We want the volume per atom of GaIn6P7 (R3m) to be 25.368 Å³, within 0.040 Å³, and vary the biaxial strain in the (0001) plane to get there. The calculations use PET-OMat-S in UPET. Only the following settings can be run: -2.4, -1.6, -0.8 and 0 %.

Starting at 0 %, the value comes out as 25.651 Å³.

Current value: too high. Because stretching a crystal usually gives it more volume, the search moves toward -0.8 %. Result: 25.353 Å³.

Since this lies within the tolerance, the setting is accepted and the search ends.

Between the runs, an interpolation puts the exact value of 25.368 Å³ at about -0.760 %.